Setting the biaxial strain in the (001) plane so that SiGeSnO6 (P1) has the required volume per atom

Problem: at which biaxial strain in the (001) plane does the volume per atom of SiGeSnO6 (P1) reach 14.561 Å³, to within 0.050 Å³? This is answered by calculations with PET-OMat-S in UPET 0.3.1. The runs are restricted to -4.5, -3, -1.5 and 0 %, and no other settings are available.

Run 1 at 0 %: 15.216 Å³.

The current result is too high. Given that stretching a crystal usually gives it more volume, −3 % is the sensible next choice, and it yields 14.541 Å³. This falls within the tolerance, which ends the search.